This memo reports a search among 9 crystals of space group P312 for one with a maximum zone-centre phonon frequency without LO shift of 164.9 cm⁻¹, to within 9.0 cm⁻¹. Candidates are calculated one after another with PBE using VASP 6.6.1.

Earlier calculations give the bulk modulus for every candidate, as listed below.

```
candidate  bulk modulus (GPa)
PbSbAsO6                  103
NbPbAsO6                   99
BaLiGaF6                   50
NaCaLaBr6                  20
LiNiIO6                    65
LiPtClO6                   74
CaNbAsO6                  104
SrNbAsO6                   98
BaGaAgF6                   50
```

Earlier results for crystals of space group P312 show that those with a higher bulk modulus mostly have a higher maximum zone-centre phonon frequency without LO shift. This guides the choice of candidates.

First up is PbSbAsO6, at 653.5 cm⁻¹.

Too high. Moving to a lower bulk modulus, the next candidate is NaCaLaBr6 (20 GPa), which gives 165.3 cm⁻¹.

At 165.3 cm⁻¹, NaCaLaBr6 satisfies the target in two runs.